### Screening crystals that contain gallium by minimum direct gap

Among 12 crystals that contain gallium, we want one with a minimum direct gap of 1.22 eV, give or take 0.10 eV. The calculations use G0W0@PBE in VASP 6.6.1 and treat one candidate per run. The crystal structures were relaxed beforehand with PBEsol, a different method from the one used for these values. To guide the choice, here is the mean atomic mass of every candidate, known before the search.

```
candidate	structure	mean atomic mass (u)
GaAlN2	R-3m	31
GaAlSb2	R3m	85
AlGaInAs3	Cm	73
Al2GaBN4	P3m1	24
YAl2GaN4	P-42m	34
Ga5InAs3P3	Cm	65
AlGa2BN4	Pm	29
Sc3GaN4	Pmmm	33
AlGa3S6	R3	43
Al2Ga2PN3	Pm	33
AlGaCO	P6_3mc	31
GaBP2	P3m1	36
```

Earlier results for crystals that contain gallium show that those with a higher mean atomic mass mostly have a smaller minimum direct gap. This guides which candidate to try next. For the first candidate, GaAlSb2, the calculation gives 0.94 eV. The target lies above this result, so the search continues with AlGaInAs3, which has a lower mean atomic mass of 73 u. It yields 1.30 eV. That settles it after two runs: this crystal is the one we were looking for.